The aim is to find the share of Sn replaced by Hf at which the band gap of GeSn5N8 (Pm) reaches 1.108 eV, within 0.030 eV. This is determined by a series of PBE calculations in VASP. Within this study, a crystal can be evaluated at 20, 60, 80 and 100 % only.

The search begins at 20 %, where the result is 0.405 eV. The first run lay at the limit of the available settings, and its value is too low. Of the settings left, 60 % is taken next. The result is 1.058 eV.

The direction of the last step was correct, but its size was insufficient. At 80 %, further along, the result is 1.195 eV. The search ends without a setting that satisfies the tolerance. Between the neighbouring settings 60 % and 80 % the result passes the target of 1.108 eV, but neither is close enough. The best available is 60 %, at 1.058 eV. Linear interpolation places the target at about 67 %.

The table that follows lists each of the runs described above, ordered as they were performed.

```
share replaced (%),band gap (eV)
20,0.405
60,1.058
80,1.195
```